# Finding the pressure that gives MoP (WC type) a target basal-plane Drude plasma energy

I wanted to find the pressure at which MoP (WC type) has a basal-plane Drude plasma energy of 5.234 eV, give or take 0.020 eV, and used r2SCAN in the unnamed plane-wave code to get there. Keep in mind that I can only compute at 0, 4, 8 and 16 GPa.

First I tried 0 GPa. That gives 5.179 eV. A run at one limit of the range gave a value that is too low. The search can only move inward from there. Next comes 8 GPa, with a result of 5.366 eV. Fitting a straight line to the last two points puts the target near 2.4 GPa, so I ran the closest available setting, 4 GPa, and got 5.273 eV. Neither 0 GPa nor 4 GPa is within the tolerance, although 5.234 eV lies between their results and there is no setting in between. 4 GPa is the closest, giving 5.273 eV. Linear interpolation gives about 2.3 GPa for the target.